Our task concerns K2NaCl3 (P-3m1). We look for the biaxial strain in the (0001) plane at which its static permittivity is 5.84, within 0.05. The calculations use PBE and run in Quantum ESPRESSO. Only the following settings can be chosen for a run: -2.4, -1.2, 0, +1.2 and +2.4 %.

Our starting point is 0 %. There the calculation gives 6.08. The result is above the target. We do not yet know the direction to move. We try +2.4 % and get 6.70. The last two runs define a straight line. That line hits the target near −0.9 %. We run at −1.2 %, the nearest setting, and obtain 5.86. The result is close enough to the target of 5.84. We can stop the search now.

The table below lists every run described above, in the order in which it was made.

\begin{tabular}{lr}
\hline
strain (\%) & static relative permittivity \\
\hline
0 & 6.08 \\
2.4 & 6.70 \\
-1.2 & 5.86 \\
\hline
\end{tabular}